To find a crystal among 14 crystals that contain zirconium with a band gap of 2.016 eV (within 0.090 eV), candidates were calculated one after another at the revPBE level using SIESTA. Earlier calculations provide the mean nearest-neighbour distance for every candidate, as summarized below.

\begin{tabular}{lr}
\hline
candidate & mean nearest-neighbour distance (Å) \\
\hline
ZrHfPb2O6 (Fm-3m) & 2.268 \\
ZrHfPb2O6 (P4/mmm) & 2.268 \\
Zr2SiPbO8 (I-4m2) & 1.920 \\
ZrNF (half-Heusler) & 2.269 \\
ZrGeN2 (R-3m) & 2.316 \\
Zr3Hf2N5 (Immm) & 2.277 \\
ZrHfNbN3 (Imm2) & 2.248 \\
ZrP2S6 (Fdd2) & 2.114 \\
ZrHfN2 (P-6m2) & 2.293 \\
Zr2SnPbO6 (P4/mmm) & 2.271 \\
ZrCu (R-3m) & 2.882 \\
ZrTi2PdSi4 (Pm) & 2.502 \\
Ba2ZrTiO6 (Fm-3m) & 2.212 \\
ZrTi2PtSi4 (Pm) & 2.504 \\
\hline
\end{tabular}

Earlier results for crystals that contain zirconium show that those with a larger mean nearest-neighbour distance mostly have a smaller band gap. This guides the choice among the candidates.

1. The first candidate is ZrNF, with a calculated band gap of 3.131 eV.
2. With the result above the target, we turned to ZrTi2PdSi4, whose mean nearest-neighbour distance of 2.502 Å is larger, and found 0.000 eV.
3. On a linear estimate from the two most recent results, the target corresponds to a mean nearest-neighbour distance near 2.352 Å. The closest remaining candidate is ZrGeN2, at 2.316 Å. Its result is 0.192 eV.
4. Being too low, this led us to a candidate with a smaller mean nearest-neighbour distance, namely Zr2SnPbO6 (2.271 Å), for which the calculation gives 2.103 eV.

As this value agrees with 2.016 eV within the tolerance, this is the crystal sought, and the search ends here.